For Ag3Au3Sb2 (R3m), I searched for the pressure that gives a mean nearest-neighbour distance of 2.86 Å, within 0.01 Å. The runs used PBEsol in SIESTA. I can only run it at 0, 4, 8 and 16 GPa.

Starting at 0 GPa, I got 2.89 Å. The current value is too high. The relevant fact here is that pressure usually brings the atoms closer together. Following it, the next setting is 8 GPa. That run gives 2.84 Å. From the last two runs, a linear estimate gives about 4.8 GPa. The closest available choice is 4 GPa. The result there is 2.87 Å. That is close enough to the target of 2.86 Å, and I stopped there.